For Zr4Al3 (P6/mmm) we are looking for the biaxial strain in the (0001) plane that gives a density of 5.18 g/cm³, with a tolerance of 0.02 g/cm³. The calculations use PBE in GPAW. Keep in mind that runs are possible only at -2.4, -1.2, 0, +1.2 and +2.4 %, and at no other setting.

Starting at 0 %, we get 5.36 g/cm³.

The value so far is too high. We know that stretching a crystal usually lowers its density, so the next setting should be on the side this points to. That is +2.4 %, and it gives 5.18 g/cm³.

That falls within the tolerance, so we are done.